# Biaxial strain in the (11-20) plane as a control on the in-plane stress of BaTiO3 (R3m)

Calculations with PBEsol in CP2K are used to determine the biaxial strain in the (11-20) plane at which BaTiO3 (R3m) has an in-plane stress of 3.860 GPa, to within 0.400 GPa. It should be kept in mind that the calculations were restricted to -1.6, -0.8, +0.8 and +1.6 %.

At −1.6 %, the initial run returns −4.724 GPa. The current value is too low, and the physics offers a clear guide here: more stretching needs more tensile stress. Following this, the search turns to −0.8 %, where the value is −2.134 GPa. Fitting a straight line to the last two results gives an estimate of about +1.05 %. The nearest available choice is +0.8 %, where the calculation returns 1.950 GPa. A linear estimate from the last two results places the target near +1.55 %. We therefore run at +1.6 %, the closest available setting, and obtain 3.728 GPa. With the result now inside the tolerance, the search ends. It required four runs in all.